**Adjusting the pressure to give AlInO3 (P6_3/mmc) a chosen volume per atom**

The aim is a volume per atom of 10.757 Å³ for AlInO3 (P6_3/mmc), within 0.020 Å³, by changing the pressure. Each setting was calculated with PBE, using VASP 6.6.1. Keep in mind that we can only run the calculations at 0, 3, 6 and 9 GPa, so the answer has to be one of those settings.

At 0 GPa, the starting point, the result is 11.250 Å³. The current result is too high, and pressure lowers the volume per atom. Putting those two together, the next setting to try was 3 GPa. It gave 11.073 Å³. The last two points, joined by a straight line, hit the target at about 8.4 GPa. The nearest setting to that is 9 GPa, which comes out at 10.758 Å³. That is close enough to 10.757 Å³, so no further runs were needed.